Target for this search: a volume per atom of 14.28 Å³ for Ru3Mo2 (P-3m1), within 0.02 Å³, set by choosing the pressure. The runs are done with r2SCAN in VASP. At present, the calculations can be carried out at 0, 2.5, 5 and 10 GPa only.

A first run at 0 GPa comes out at 14.50 Å³. Our value at this stage is too high, and pressure lowers the volume per atom. The next setting is therefore 5 GPa, with a result of 14.27 Å³. The search is complete after two runs, since the value meets the tolerance.